MgAlGaSe4 (I-4): pressure needed for a chosen volume per atom

The question is at which pressure the volume per atom of MgAlGaSe4 (I-4) comes to 24.47 Å³, within 0.10 Å³. It is settled by PET-MAD-S 1.6+D3(BJ) calculations run in UPET. Runs are possible only at 0, 1, 2 and 4 GPa.

At 0 GPa the result is 25.00 Å³. Pressure lowers the volume per atom. With the current value too high, that points to 2 GPa, which gives 23.90 Å³. A linear estimate from the last two runs points to about 1.0 GPa. The closest available setting, 1 GPa, gives 24.41 Å³. The search ends with this run, as the result lies within the tolerance.